The task is to locate the pressure at which Al2BN3 (P3m1) reaches a density of 3.31 g/cm³, with a tolerance of 0.01 g/cm³. Calculations were done with WC in SIESTA. Runs are available only at 0, 3, 6, 9 and 12 GPa.

A first calculation at 0 GPa returns 3.27 g/cm³. Current result: too low. It is known that pressure raises the density. That points to 6 GPa, which gives 3.35 g/cm³. From the last two points, a linear estimate places the target at about 3.0 GPa. The run at 3 GPa, the closest setting, returns 3.31 g/cm³. Since this is within tolerance, the search ends after three runs.